The task here is to find the biaxial strain in the (0001) plane that brings the minimum direct gap of ScAlO3 (R3c) to 4.913 eV, with a tolerance of 0.009 eV. The answer comes from calculations with LDA using Quantum ESPRESSO. Calculations are available only at the following settings: -1.6, -0.8, 0, +0.8 and +1.6 %.

We start at +0.8 % and obtain 4.823 eV. The value is too low. Since one run cannot tell us in which direction to move, we try a second setting, +1.6 %, and obtain 4.767 eV.

Taking the last two runs and joining them with a straight line, we expect the target at roughly -0.49 %. The closest available setting, -0.8 %, gives 4.914 eV. The search therefore ends after three runs, since the result is within the tolerance.